We want the volume per atom of SnO2 (I4_1/amd) to come to 14.2 Å³, give or take 0.1 Å³, by changing the share of Sn replaced by Ti. Each run is a calculation with PBE in the unnamed code. Only the following settings are available for runs: 0, 25, 50, 75 and 100 %.

Starting at 100 %, we find 11.7 Å³. An initial calculation at the limit of the range gave a value below the target. Only settings in one direction are therefore left, and 75 % follows with 12.4 Å³. From a straight line through the last two points we estimate 11 %. The closest setting available is 0 %, giving 14.2 Å³. That is within the tolerance, and the search is complete.